Goal: the pressure that brings the lattice parameter a of LaAgSeO (I4_1md) to 4.665 Å, within 0.009 Å. Each run is a calculation with PET-MAD-S 1.6+D3(BJ) in UPET 0.3.1. The setup allows runs at 0, 2, 4 and 6 GPa, with no settings in between or beyond these.

I start at 0 GPa, which gives 4.816 Å. The value so far is too high. Since pressure usually shortens the lattice parameters, the next run moves to 2 GPa, which gives 4.739 Å.

Linearly, the last two runs point to about 3.9 GPa. The run at 4 GPa, as close as the settings allow, gives 4.683 Å. Still short of the target in the same direction. The run at 6 GPa gives 4.637 Å. Between 4 GPa and 6 GPa the result passes the target of 4.665 Å, but neither of these two neighbouring settings lands within the tolerance. The nearest result is 4.683 Å, from 4 GPa. A straight-line estimate puts the target at about 4.8 GPa.